At which biaxial strain in the (001) plane does the volume per atom of TiS2 (Fd-3m) come to 20.04 Å³, within 0.02 Å³? This was answered with PBE calculations in VASP. Runs were possible only at 0, +0.75, +1.5 and +2.25 %.

The search started at 0 %, which gave 19.71 Å³. The value so far was too low. Since stretching a crystal usually gives it more volume, the next run used +0.75 %, which gave 19.87 Å³. The last two results, joined by a straight line, pointed to about +1.55 %. The nearest setting was +1.5 %, which gave 20.03 Å³. As this lay within the tolerance, the search stopped here, having used three runs.